Suppose we need the mean nearest-neighbour distance of MoTeSe (R3m) to be 2.5700 Å, within 0.0010 Å. Calculations with LDA in Quantum ESPRESSO tell us which biaxial strain in the (0001) plane achieves this. Calculations are available only at the following settings: -1, 0, +1 and +2 %.

At 0 %, the first run gives 2.5765 Å. The value so far is too high. Since stretching a crystal usually moves its atoms apart, the next setting to try is -1 %, which gives 2.5704 Å. Since this agrees with 2.5700 Å within the tolerance, the search is complete after two runs.